Target: a lattice parameter b of 7.277 Å ± 0.040 Å for SiS2 (P2_1/c), by adjusting the pressure. Calculations: r2SCAN+D3(BJ), the unnamed code. Only the settings 0, 2, 4 and 8 GPa are available for runs.

Starting at 0 GPa, the result is 7.801 Å. So far the result is too high. It is known that pressure usually shortens the lattice parameters, so 4 GPa is the next setting to try. It gives 7.290 Å. With this result inside the tolerance, the search is complete.